Using PBE in VASP 6.6.1, we determine at which biaxial strain in the (110) plane the volume per atom of RuSi (P2_13) comes to 13.199 Å³, within 0.030 Å³. For this question, results exist at -0.75, 0, +0.75 and +1.5 % only.

At 0 %, the starting point, the result is 13.268 Å³. Because stretching a crystal usually gives it more volume, a result that is too high tells us which side to search on. The next run uses -0.75 % and gives 13.142 Å³. The search ends without a match. Settings -0.75 % and 0 % sit next to each other and their results enclose 13.199 Å³, yet both fall outside the tolerance. The best available choice is -0.75 %, giving 13.142 Å³, and a straight line between the two results would reach the target near -0.41 %.